Calculations with PET-OMat-S, run in UPET 0.3.1, are used here to find which of 13 crystals of space group R-3c has a volume per atom of 14.751 Å³, within a tolerance of 0.500 Å³, testing one candidate at a time. The mean atomic mass needs no new calculation, since it is known for every candidate. Here it is.

```
candidate  mean atomic mass (u)
TeS3                       55.9
LuBO3                      46.8
CaCO3                      20.0
LaWAs3                    109.5
ZnCO3                      25.1
CaSiO3                     23.2
LaFeO3                     48.6
GdAlO3                     46.4
TaCuO3                     58.5
Zr3N2                      60.3
Pd2RuBi3                  156.8
CoH3                       15.5
LaCrO3                     47.8
```

In earlier results for crystals of space group R-3c, the mean atomic mass and the volume per atom have mostly risen together, so that a higher mean atomic mass meant a larger volume per atom. The search follows this trend.

1. For CaSiO3, tried first, the volume per atom is 14.211 Å³.
2. The result is below the target. Turning to a crystal with a higher mean atomic mass, we pick ZnCO3 (25.1 u) and get 9.813 Å³.
3. The rule of thumb does not hold for ZnCO3, whose result moved away from the target. Other things besides the mean atomic mass matter, so the search continues. To bring the value up toward the target, we take Zr3N2, with a higher mean atomic mass of 60.3 u. Its result is 14.543 Å³.

That result lies within the tolerance, which makes this crystal the one being sought. The search ends after three runs.